### Selection among crystals of space group Fmmm by density

Problem: from 13 crystals of space group Fmmm, find a crystal with a density of 8.0 g/cm³ (tolerance 0.3 g/cm³). The density is computed with r2SCAN in the unnamed code for one candidate at a time.

For all candidates the mean atomic mass is known in advance:

<table>
<tr><th>candidate</th><th>mean atomic mass (u)</th></tr>
<tr><td>TaW6</td><td>183.4</td></tr>
<tr><td>TiMoSi</td><td>57.3</td></tr>
<tr><td>MnCu3O4</td><td>38.7</td></tr>
<tr><td>Ti3NbMn4</td><td>57.0</td></tr>
<tr><td>Fe2Co3Ni3</td><td>58.1</td></tr>
<tr><td>HfMoSi</td><td>100.8</td></tr>
<tr><td>AlW2</td><td>131.6</td></tr>
<tr><td>MgAl3B8</td><td>16.0</td></tr>
<tr><td>ZrMoSi</td><td>71.8</td></tr>
<tr><td>Ni3CuO4</td><td>38.0</td></tr>
<tr><td>TaMoSi</td><td>101.7</td></tr>
<tr><td>VW2Si6</td><td>65.2</td></tr>
<tr><td>NbMoSi</td><td>72.3</td></tr>
</table>

The choice is guided by a trend seen in earlier results for crystals of space group Fmmm: where the mean atomic mass is higher, the density is mostly higher.

The calculation for TaW6, the first candidate, gives a density of 18.9 g/cm³. A candidate with a lower mean atomic mass should bring the value down. The next one is VW2Si6, whose mean atomic mass is 65.2 u, and it gives 8.2 g/cm³. This crystal is the one sought, and the search ends.